Calculations with PBEsol in VASP 6.6.1 were used to determine the biaxial strain in the (001) plane at which Ta3CN2 (Imm2) attains a volume per atom of 11.937 Å³, within 0.020 Å³. Within this study, runs can be made at 0, +1, +2 and +3 % and at no other setting.

Our initial setting of 0 % gives 11.483 Å³. At this stage the result was too low. It is known that stretching a crystal usually gives it more volume, so +2 % was chosen next, giving 11.784 Å³. At +3 %, the setting closest to the linear estimate of +3.0 %, the result is 11.933 Å³. This lies within the tolerance, and the search for 11.937 Å³ ended after three runs.